# Biaxial strain in the plane normal to [001] needed for a target volume per atom in CrO2 (rutile)

The question is which biaxial strain in the plane normal to [001] brings the volume per atom of CrO2 (rutile) to 9.72 Å³, within 0.03 Å³. It is answered with PBEsol in the unnamed code. Values are available at -1.52, -1.43, 0 and +3.66 %. Other settings have no entries.

Run 1 is at -1.52 %. The result is 9.11 Å³. Because stretching a crystal usually gives it more volume, a value that is too low calls for a move to 0 %. The run with 0 % gives 9.28 Å³. Drawing a straight line through the last two results puts the target near +3.934 %. The closest setting we can use is +3.66 %. The result is 9.74 Å³. That is within the tolerance. In total the search took three runs.